## A search through films that contain bismuth for a given band gap

The task is to find a crystal among 15 films that contain bismuth whose band gap is 0.505 eV. A deviation of 0.070 eV is allowed. We calculate one candidate after another with PBEsol in the unnamed plane-wave code. The table below lists the mean nearest-neighbour distance of each candidate from earlier calculations.

| candidate | crystal structure | film | mean nearest-neighbour distance (Å) |
|---|---|---|---|
| Cd2Ag3BiO6(010) | C2/m | 5.1 Å | 2.075 |
| K2BiSbTe4(010) | C2/m | 4.5 Å | 2.972 |
| BaSrBiCl(110) | P4/mmm | 13.2 Å | 3.219 |
| YNiBi(110) | half-Heusler | 6.8 Å | 2.677 |
| ThBi2(100) | P4/nmm | 4.5 Å | 3.097 |
| Ga2In2BiP3(010) | Cm | 8.2 Å | 2.444 |
| Na3Bi(0001) | P6_3/mmc | 8.4 Å | 3.283 |
| Ge2BiSbTe5(010) | Cm | 12.1 Å | 2.804 |
| Li4InAg2Bi(11-20) | R3m | 7.0 Å | 2.701 |
| SrBiClO2(100) | Cmcm | 8.5 Å | 2.382 |
| Ga3Bi2P(100) | Imm2 | 6.4 Å | 2.484 |
| In3Hg2Sn5Bi5(100) | – | 9 Å, Hg at the surface | 3.112 |
| CuBiS2(100) | Pnma | 12.3 Å | 2.360 |
| Th2BiSb(001) | – | 13 Å, Bi at the surface | 3.137 |
| NbBiO4(110) | Cmc2_1 | 7.6 Å | 1.970 |

Among films that contain bismuth, a larger mean nearest-neighbour distance mostly goes with a smaller band gap. This is known from earlier results. It guides the choice of candidates. We start with In3Hg2Sn5Bi5(100). The result is 0.000 eV. The last result is too low. We therefore try Ge2BiSbTe5(010), whose mean nearest-neighbour distance of 2.804 Å is smaller. This gives 0.504 eV. This is the crystal we were looking for. The search stops here.